**Searching crystals of three elements for a target mean nearest-neighbour distance**

Task: among 14 crystals of three elements, find one with a mean nearest-neighbour distance of 2.7187 Å, within 0.0300 Å. I compute one candidate at a time, using PET-OMat-S in UPET.

The mean atomic mass of each candidate is already known:

| candidate | structure | mean atomic mass (u) |
|---|---|---|
| ZrTaC2 | R-3m | 74.0 |
| ZrSiGe2 | R3m | 66.1 |
| ErNbMo4 | F-43m | 107.3 |
| CoRuSi | half-Heusler | 62.7 |
| Co3NiSi8 | Pm-3m | 38.3 |
| Nb2MoN3 | I4/mmm | 54.0 |
| CsCrS2 | R-3m | 62.3 |
| AlGa4Sb5 | Cm | 91.5 |
| DyNiSb | P4_2/mmc | 114.3 |
| CaCu2Ge2 | I4/mmm | 62.5 |
| YRu3Sn2 | P6/mmm | 104.9 |
| ZnSiO3 | Imm2 | 28.3 |
| Li2CdGe | Heusler | 49.7 |
| Si6Ge5Sn | P31m | 54.2 |

Among crystals of three elements, a higher mean atomic mass has mostly gone with a larger mean nearest-neighbour distance in earlier results. This guides my choice.

The first calculation, for Si6Ge5Sn, gives 2.4177 Å. Too low a result was obtained, and the next candidate, ZrTaC2, was picked for its higher mean atomic mass of 74.0 u. Its result is 2.2724 Å. The rule of thumb fails for ZrTaC2: its result moved away from the target. The mean atomic mass alone is not enough. I continue. Since the value is too low, I pick DyNiSb, whose mean atomic mass is higher at 114.3 u. Result: 2.8023 Å. Linear estimate: the target lies near a mean atomic mass of 107.9 u. The closest remaining candidate is ErNbMo4 (107.3 u), which gives 2.8415 Å. ErNbMo4 went the wrong way, contrary to the rule of thumb. The mean atomic mass does not decide everything. The search goes on. Since the result is too high, we choose AlGa4Sb5, whose mean atomic mass of 91.5 u is lower. The calculation gives 2.6915 Å. So this is the one, and I stop here.